The aim was to find the strain along [110] under uniaxial stress for which Ba2SnO4 (I4/mmm) has a density of 6.67 g/cm³, to a tolerance of 0.01 g/cm³. Calculations were carried out with rigid-ion Morse in LAMMPS 22 Jul 2025. Runs are available at -1, 0, +1 and +2 % and at no other settings.

We began at 0 %, which yielded 6.63 g/cm³.

The value obtained so far was too low. Since stretching a crystal usually lowers its density, the next run used −1 %, which gave 6.67 g/cm³.

The result is within the tolerance, and no further runs were needed. In total the search took two runs.